The aim is to identify the biaxial strain in the (11-20) plane for which the volume per atom of LiNbO2 (P6_3/mmc) equals 9.48 Å³ to within 0.01 Å³. This is addressed by calculations with VASP at the PBEsol level. Only the settings -0.5, 0, +0.5 and +1 % could be sampled in the runs.

The initial run is performed at +1 % and gives 9.56 Å³.

The last value was found to be too high. This points to the side of +0.5 %, because stretching a crystal usually gives it more volume, and a value of 9.48 Å³ was obtained with that setting. The result therefore agrees with the target of 9.48 Å³ within the tolerance, so no further runs were made. In total, two runs were required.